Searching crystals of space group Amm2 for a target effective electron mass

Here, 12 crystals of space group Amm2 are candidates. One of them should have an effective electron mass of 0.183 mₑ, within 0.020 mₑ. The candidates are calculated one by one with PBEsol, using GPAW 26.7.0.

The minimum direct gap of each candidate is known from earlier calculations. The values are listed below.

```
candidate  minimum direct gap (eV)
Al4AsP3                      1.311
BaCaTi2O6                    2.465
SrCdS2O8                     3.361
TaPb2PO6                     1.738
LiBiS2                       1.451
BaCaZr2O6                    3.651
CsPbIBr2                     1.452
Ta3NbO10                     2.712
BaCaHf2O6                    3.938
Al8Sb6AsP                    0.676
ZrTeO5                       0.248
Ba2HfTiO6                    3.099
```

The choice is guided by earlier results for crystals of space group Amm2. In these, a larger minimum direct gap mostly went with a larger effective electron mass.

A first calculation is made for Ta3NbO10. It gives 0.857 mₑ. Too high a value is found. Next comes Al4AsP3, whose minimum direct gap is smaller, at 1.311 eV. The result is 0.301 mₑ. A straight line through the last two results puts the target at a minimum direct gap of about 1.014 eV. Of the crystals left, Al8Sb6AsP comes nearest, with 0.676 eV. It gives 0.189 mₑ. With this crystal, the search is complete after three runs.